**On the share of Ta replaced by V required for a chosen volume per atom in Ta2NbN3 (P-62m)**

This search looks for the share of Ta replaced by V at which the volume per atom of Ta2NbN3 (P-62m) equals 10.71 Å³, with a tolerance of 0.07 Å³. The calculations are done with TPSS in VASP. No setting other than 0, 25, 50, 75 and 100 % is available for a run.

At 100 %, the starting point, the result is 10.28 Å³.

A value too low at the extreme setting leaves settings on one side only. Of these, 75 % comes next. Its result is 10.70 Å³. The target was 10.71 Å³. This result is within the tolerance, so no further run is needed.